**Control of the bulk modulus of GaIn3P4 (P-43m) by way of the share of P replaced by Sb**

At which share of P replaced by Sb does the bulk modulus of GaIn3P4 (P-43m) reach 45.7 GPa, within 0.9 GPa? Calculations with PET-MAD-S 1.6 in UPET are used to find out. The accessible settings are limited to 25, 50, 75 and 100 %.

The first run, at 100 %, gives 43.6 GPa.

A value too low at the extreme setting leaves settings on one side only. Of these, 75 % comes next. Its result is 48.2 GPa. The results for 75 % and 100 %, two neighbouring settings, enclose the target of 45.7 GPa, yet neither is within the tolerance. No setting is found. The best available is 100 %, with 43.6 GPa. Linear interpolation between the two suggests about 89 %.